Pressure needed for a given lattice parameter a in ZnGeN2 (R3m)

At which pressure does ZnGeN2 (R3m) reach a lattice parameter a of 3.148 Å, within 0.004 Å? Runs with PET-MAD-S 1.6 in UPET answer this. The available settings are 0, 5, 10 and 15 GPa, and no others can be run.

Starting at 0 GPa: 3.177 Å. As pressure usually shortens the lattice parameters, a value that is too high calls for a step toward 5 GPa. That run gives 3.147 Å. That meets the target of 3.148 Å within tolerance. Search closed after two runs. An interpolation puts exactly 3.148 Å at roughly 4.83 GPa.